A search through crystals of space group I-42m for a given lattice parameter c

The task is to pick out, among 10 crystals of space group I-42m, one with a lattice parameter c of 12.1177 Å, within 0.0500 Å. Each candidate is calculated in turn with OFR2 in VASP.

Each candidate comes with a known mean atomic mass, collected in the table below.

| candidate | mean atomic mass (u) |
|---|---|
| Cu3SbSe4 | 78.5 |
| ZnCu2GeSe4 | 72.6 |
| GaCd2AgSe4 | 89.8 |
| Cu2HgSiS4 | 60.5 |
| TlCd2AgSe4 | 106.6 |
| Ag2HgSiTe4 | 119.4 |
| MgCd2HgSe4 | 95.7 |
| AlCd2AgSe4 | 84.4 |
| InCd2AgSe4 | 95.4 |
| CdAu2GeTe4 | 136.2 |

For crystals of space group I-42m, previous calculations show that those with a higher mean atomic mass usually also have a larger lattice parameter c, and the search makes use of this trend. The first candidate is CdAu2GeTe4, and its lattice parameter c comes out at 12.3682 Å. That is too high, so the next candidate should have a lower mean atomic mass: Ag2HgSiTe4, with 119.4 u. It gives 12.4617 Å. The result for Ag2HgSiTe4 does not follow the rule of thumb and ends up further from the target. Clearly the mean atomic mass is not everything, and the search proceeds. Since the value is above the target, the search moves to a crystal with a lower mean atomic mass, namely TlCd2AgSe4 (106.6 u), which gives 12.1343 Å. This is within the tolerance of the target value, so this crystal is the answer.